Locating a crystal of a given minimum direct gap among crystals that contain germanium

The study searches 9 crystals that contain germanium for one with a minimum direct gap of 1.7 eV, within 0.1 eV. We compute the minimum direct gap for one candidate after another, using LDA in SIESTA.

Previous calculations supply the formation energy for each candidate, listed here.

```
candidate      structure  formation energy (eV/atom)
TiNiGe      half-Heusler                       -0.75
GeSnC2             P-6m2                        1.32
HfPtGe      half-Heusler                       -1.00
Ge2Bi2Se5          P-3m1                       -0.34
Zn4SiGeO8            I-4                       -2.08
Hf2Zn2GeO8          C2/m                       -2.70
ScGeBiTe4            R3m                       -0.54
GeTe           rock salt                       -0.09
Hf2SiGeO8          I-4m2                       -3.29
```

Earlier work on crystals that contain germanium shows the minimum direct gap mostly falling as the formation energy rises, so candidates with a higher formation energy are expected to have a smaller minimum direct gap. The first candidate is ScGeBiTe4, and its minimum direct gap comes out as 0.7 eV. The value falls short, so we move to HfPtGe, with a lower formation energy of -1.00 eV/atom. It returns 1.7 eV. The search therefore ends with this crystal after two runs.